We seek, among 12 crystals that contain antimony, one whose mean nearest-neighbour distance is 2.6287 Å within 0.0300 Å, calculating the mean nearest-neighbour distance of one candidate at a time with SevenNet-l3i5 in SevenNet.

Already available for all candidates is the mean atomic mass:

<table>
<tr><th>candidate</th><th>structure</th><th>mean atomic mass (u)</th></tr>
<tr><td>Hf2Pb4Sb2O13</td><td>Imm2</td><td>78.0</td></tr>
<tr><td>Al3BSb4</td><td>R3m</td><td>72.3</td></tr>
<tr><td>NbPb2SbO6</td><td>Pmm2</td><td>72.5</td></tr>
<tr><td>CrFeCu2Sb2</td><td>P4mm</td><td>79.7</td></tr>
<tr><td>TiAlSb2</td><td>P-4m2</td><td>79.6</td></tr>
<tr><td>MnNi2Sb</td><td>Heusler</td><td>73.5</td></tr>
<tr><td>HfCoSb</td><td>half-Heusler</td><td>119.7</td></tr>
<tr><td>Ga2In2Sb3P</td><td>R3m</td><td>95.7</td></tr>
<tr><td>SrCu2Sb2</td><td>P-3m1</td><td>91.6</td></tr>
<tr><td>Ga3In2Sb5</td><td>C2</td><td>104.8</td></tr>
<tr><td>GaInSbAs</td><td>R3m</td><td>95.3</td></tr>
<tr><td>CuSbTeSe</td><td>P3m1</td><td>98.0</td></tr>
</table>

Trend for crystals that contain antimony from earlier results: higher mean atomic mass, mostly larger mean nearest-neighbour distance. The candidates are chosen accordingly.

Starting with GaInSbAs, the mean nearest-neighbour distance comes out as 2.6625 Å. Too high, so a crystal with a lower mean atomic mass is next: SrCu2Sb2, with mean atomic mass 91.6 u. It gives 2.7662 Å. Against the rule of thumb, SrCu2Sb2 moved the result away from the target. Mean atomic mass alone does not decide, and the search goes on. Since the last result is too high, the next candidate has a lower mean atomic mass: TiAlSb2, at 79.6 u, giving 2.7093 Å. Too high. Next candidate, lower in mean atomic mass: MnNi2Sb (73.5 u), with 2.6249 Å. This meets the target of 2.6287 Å, so the search ends with this crystal.